Finding the pressure that gives AlCuI3Br (Cm) the band gap we want

You wanted to know at which pressure AlCuI3Br (Cm) has a band gap of 0.314 eV, to within 0.005 eV. I ran LDA in CP2K at several settings to find out. Only 0, 0.5, 1 and 1.5 GPa are available as settings for these runs.

The run at 0 GPa came first, with 0.425 eV. After the first result came back too high at an end of the range, the search could only go one way. 1 GPa was next in line and returned 0.350 eV. The last two runs, joined by a straight line, point to roughly 1.48 GPa. I used 1.5 GPa, the closest available, and it gave 0.316 eV. With that, the target of 0.314 eV is met within the tolerance, and the search is done.